The hunt through crystals of space group P-3m1 that contain lead for a given bulk modulus

Which of 11 crystals of space group P-3m1 that contain lead has a bulk modulus of 45 GPa, within 3 GPa? To find out, the bulk modulus is calculated with MACE-MPA-0 in MACE, one candidate at a time.

Earlier calculations supply one number per candidate, the formation energy:

```
candidate	formation energy (eV/atom)
ZrPb2O6	-1.7262
Ba3Ta2PbO9	-2.8490
Al8InPb3	0.2392
Pb6SeS5	-0.5474
CdSnPb4Te6	-0.3901
SrPbO2	-1.9161
Zn2PbS3	-0.4578
HfTi2Pb3O9	-2.5280
MgSnPb4Te6	-0.4695
Ba3ZrPb2O9	-2.3577
CdPb2S3	-0.5225
```

The search is guided by earlier results for crystals of space group P-3m1 that contain lead, in which a higher formation energy usually came with a lower bulk modulus.

1. We begin with Zn2PbS3. Its bulk modulus comes out as 71 GPa.
2. The value is above the target, so the next choice is Al8InPb3, with a higher formation energy of 0.2392 eV/atom, and it gives 44 GPa.

That matches the target of 45 GPa within the tolerance, so the search ends with this crystal.